What share of Sb replaced by As gives AlGaIn2Sb4 (Pmm2) a lattice parameter c of 6.20 Å, within 0.02 Å? PBEsol calculations in VASP 6.6.1 provide the answer. Calculations are available only at 0, 25, 62.5, 87.5 and 100 %.

Starting at 62.5 %, the value is 6.06 Å. The value is too low. With one run the direction is unknown, so a second is made at 25 %, giving 6.21 Å.

The search therefore ends, since the result is within the tolerance. By interpolation, the value 6.20 Å itself lies at about 27.5 %.